Finding the strain along [001] under uniaxial stress that gives LiInO2 (I4_1/amd) a set minimum direct gap

Using PBEsol in the unnamed plane-wave code, we searched for the strain along [001] under uniaxial stress giving a minimum direct gap of 2.544 eV for LiInO2 (I4_1/amd), to within 0.006 eV. The search was limited to the settings for which runs were possible, namely -2, -1, 0, +1 and +2 %.

The first run, at 0 %, gave 2.562 eV.
As the value was too high and the direction unclear, we made a second run at -2 %. The result was 2.616 eV.
A linear estimate from the last two runs put the target near +0.7 %, so we ran at +1 %, the closest setting available. It gave 2.534 eV.
The search ended without a match. 0 % and +1 % were adjacent settings whose results bracketed 2.544 eV, yet both fell outside the tolerance. +1 % came closest with 2.534 eV. Linear interpolation put the target at roughly +0.6 %.